One by one, 14 crystals that contain germanium can be calculated with revPBE+D3(BJ) in CP2K. The question is which of them has a mean nearest-neighbour distance of 1.90 Å, within 0.03 Å.

The following table lists the known mean atomic mass of each candidate.

\begin{tabular}{lr}
\hline
candidate & mean atomic mass (u) \\
\hline
Hg2GeSnO5 (P3m1) & 75 \\
Ge3N4 (P6\_3/m) & 39 \\
GePb4C3 (P-4m2) & 117 \\
MgGeAs2 (I-42d) & 62 \\
CaAl2Ge2 (P-3m1) & 48 \\
Ge2CO2 (I-4m2) & 38 \\
KAlGeO4 (P6\_3) & 29 \\
GePbAs2 (R3m) & 107 \\
Si3Ge3N8 (Pm) & 30 \\
GeSn3O8 (C222) & 46 \\
Si3Ge2SnC2 (P3m1) & 47 \\
ZnGeN2 (P3m1) & 42 \\
CaGe2Sn2 (P-3m1) & 85 \\
Zn2GeP2Cl2 (C2) & 48 \\
\hline
\end{tabular}

Within crystals that contain germanium, earlier results link a higher mean atomic mass to a larger mean nearest-neighbour distance in most cases. That link steers the choice.

We begin with CaAl2Ge2. Its mean nearest-neighbour distance comes out as 2.61 Å.

The value is above the target, so the next choice is KAlGeO4, with a lower mean atomic mass of 29 u, and it gives 1.92 Å.

This is the crystal the search was looking for, found after two runs.